This report follows a search among 11 crystals that contain magnesium. The target is a band gap of 3.18 eV within 0.10 eV, and we calculate each candidate with PBE in SIESTA. The following table collects the volume per atom of the candidates from earlier calculations.

| candidate | volume per atom (Å³) |
|---|---|
| MgZnAl4Se8 (F-43m) | 22.7 |
| MgZn2In2O6 (R3m) | 13.4 |
| MgZnGeO3 (P3m1) | 13.8 |
| Ca2MgP2O8 (R-3m) | 11.3 |
| Li2LuMg (Heusler) | 21.7 |
| LuYMgO4 (I4mm) | 12.1 |
| Mg2SiSnO6 (R3) | 10.5 |
| MgZn5O6 (P3m1) | 12.3 |
| MgAuSn (P6_3mc) | 23.2 |
| Mg4SiGe2SnN8 (P1) | 12.5 |
| MgCdAg2 (P4/mmm) | 19.0 |

For crystals that contain magnesium, earlier results show that the band gap mostly falls as the volume per atom rises, with a larger volume per atom giving a smaller band gap. This steers the search.

The first candidate is Li2LuMg, and its band gap comes out at 0.00 eV.

Too low. We therefore turn to LuYMgO4, whose volume per atom is smaller at 12.1 Å³, and obtain 3.19 eV.

The result identifies this crystal as the one sought, which completes the search.